Screening crystals of space group P-4m2 by band gap

Using AM05 in VASP, I calculate the band gap of 12 crystals of space group P-4m2 one at a time until one gives 2.229 eV within 0.090 eV.

I list below the volume per atom of each candidate, as known from earlier calculations.

| candidate | volume per atom (Å³) |
|---|---|
| NbGaO4 | 10.188 |
| Mg2SeS | 24.513 |
| NbAlO4 | 9.749 |
| Ga2SbAs | 25.704 |
| Hg2SeS | 27.507 |
| Ga3CuP2S2 | 19.282 |
| Ga3BP2N2 | 13.322 |
| Ga3CuP2Se2 | 20.884 |
| GaInAs2 | 25.529 |
| Ga3CuP2Te2 | 23.368 |
| Al3BP2N2 | 12.837 |
| LuNbO4 | 11.084 |

I chose candidates with this in mind: among crystals of space group P-4m2, earlier results show that the band gap is mostly smaller where the volume per atom is larger. My first calculation is for Ga3CuP2Se2 and gives 0.491 eV. Since the value is below the target, I choose NbAlO4, whose volume per atom is smaller at 9.749 Å³. Its result is 2.221 eV. With this result, the search is complete. This is the crystal I was after.